Finding the strain along [100] under uniaxial stress at which Sc2AlInN4 (C2/m) reaches a target density

To find the strain along [100] under uniaxial stress that gives Sc2AlInN4 (C2/m) a density of 5.310 g/cm³ (within 0.004 g/cm³), I ran a series of PBE calculations in Quantum ESPRESSO. The set of settings is fixed at 0, +0.8, +1.6 and +2.4 %, and runs outside that set are not possible.

A first run at 0 % comes out at 5.361 g/cm³. Here it helps to recall that stretching a crystal usually lowers its density. The value is currently too high, so the next run uses +1.6 % and gives 5.307 g/cm³. That counts as a match for the target, and the search is finished after two runs. Exactly 5.310 g/cm³ would lie at about +1.511 %, judging by interpolation between the runs.